We screen 9 crystals that contain nitrogen for a Fermi velocity of 7.86 ×10⁵ m/s, allowing 0.20 ×10⁵ m/s, with sequential optB86b-vdW calculations in VASP 6.6.1. Earlier calculations provide the mean nearest-neighbour distance of each candidate, listed in the following table.

```
candidate        mean nearest-neighbour distance (Å)
WN (NiAs type)                                2.1872
NbN (wurtzite)                                1.9927
LaZrN2 (R-3m)                                 2.3722
TiN (rock salt)                               2.1162
WMoN2 (Pmm2)                                  2.1720
TaCrN2 (P4/mmm)                               2.1242
AlWCN (P3m1)                                  1.9632
TiMoN2 (P4/mmm)                               2.1336
Zr2SN (P4/mmm)                                2.4583
```

The choice follows a trend from earlier results: among crystals that contain nitrogen, a larger mean nearest-neighbour distance mostly comes with a higher Fermi velocity.

For TiN, the first candidate, the calculation gives 6.97 ×10⁵ m/s. A larger mean nearest-neighbour distance should raise the result, so we calculate WN, with 2.1872 Å, and find 7.94 ×10⁵ m/s. The crystal thus meets the target of 7.86 ×10⁵ m/s, and no further candidate is needed.